Finding which of the single layers that contain tellurium reach a wanted ionisation energy

The question is which of 12 single layers that contain tellurium has an ionisation energy within 0.05 eV of 5.28 eV. Calculations with PBE0@PBE in GPAW are made for one candidate after another. The structures were not relaxed at the level used here. They were relaxed beforehand with PBE+D3(BJ). For each candidate, the band gap is available from earlier calculations. The table that follows gives these values.

```json
[
  {"candidate": "Bi2Te2S", "band gap (eV)": 2.139},
  {"candidate": "Ga3TeSe2", "band gap (eV)": 3.189},
  {"candidate": "WMoTe4", "band gap (eV)": 2.315},
  {"candidate": "SbAsTe2S", "band gap (eV)": 1.738},
  {"candidate": "InTe", "band gap (eV)": 2.874},
  {"candidate": "Bi3SbTe6", "band gap (eV)": 1.958},
  {"candidate": "Sb2Te3", "band gap (eV)": 1.838},
  {"candidate": "In8Te2Se5S", "band gap (eV)": 2.929},
  {"candidate": "GaTeCl", "band gap (eV)": 3.782},
  {"candidate": "BiSbTeSe2", "band gap (eV)": 1.992},
  {"candidate": "TeI", "band gap (eV)": 2.207},
  {"candidate": "Bi2TeSe2", "band gap (eV)": 2.310}
]
```

Within single layers that contain tellurium, earlier results show a trend. Those whose band gap is larger mostly have an ionisation energy that is higher. This trend guides which candidate is taken next. The first candidate, Bi2Te2S, gives 6.13 eV. The result is above the target. The next candidate, Sb2Te3, has a smaller band gap of 1.838 eV and gives 5.38 eV. Line through the last two results: band gap ≈ 1.798 eV. Nearest candidate left is SbAsTe2S at 1.738 eV. It gives 5.33 eV. This value is within the tolerance. The search thus ends after three runs with this crystal.